Using r2SCAN in VASP 6.6.1, we searched for the strain along [0001] under uniaxial stress at which the band gap of Mg2Zn2CdO5 (R3m) equalled 1.09 eV within 0.01 eV. The available settings were -3, -1.5, 0, +1.5 and +3 %, and no calculations were made between or beyond them.

The first run, at +3 %, gave 0.95 eV. With the first run at the end of the available range and its result too low, every remaining candidate lay on one side. We took +1.5 % next and obtained 1.00 eV.

Treating the last two results as lying on a straight line gave an estimate of about -1.2 %, so the next run was made at -1.5 %, yielding 1.07 eV. A straight line through the last two runs reached the target at about -2.4 %. The nearest available setting was -3 %, which gave 1.09 eV. This fell within the tolerance, so the search was complete after four runs.